**Screening crystals of space group C2/m for a given effective hole mass**

Among 9 crystals of space group C2/m, we look for an effective hole mass of 0.57 mₑ within 0.10 mₑ, calculating one candidate after another with PBE in VASP 6.6.1. Structures used here come from earlier relaxations with PBEsol. Earlier calculations give the band gap of each candidate:

| candidate | band gap (eV) |
|---|---|
| BaSrCd4P4 | 0.87 |
| MgV2O6 | 2.54 |
| SiGeO4 | 3.00 |
| Li2AlGaO4 | 4.81 |
| Al4GeO8 | 3.85 |
| K4CuAgP2 | 1.18 |
| LiNbS3 | 0.45 |
| MgTiO3 | 2.84 |
| Sc3Al2InN6 | 0.83 |

Earlier results for crystals of space group C2/m show that those with a larger band gap mostly have a larger effective hole mass. This guides the choice of candidates. First, BaSrCd4P4: the result is 0.18 mₑ. The value is short of the target, so we pick MgV2O6, whose band gap is larger at 2.54 eV. The calculation gives 3.50 mₑ. A straight line through the last two results puts the target at a band gap of about 1.07 eV. Of the remaining candidates, K4CuAgP2 comes nearest (1.18 eV), and it gives 1.96 mₑ. Status: no match found. The rule guiding the search, together with the results so far, puts the required band gap between 0.87 eV and 1.18 eV. None of the candidates not yet computed lies there. Closest result: BaSrCd4P4, with 0.18 mₑ.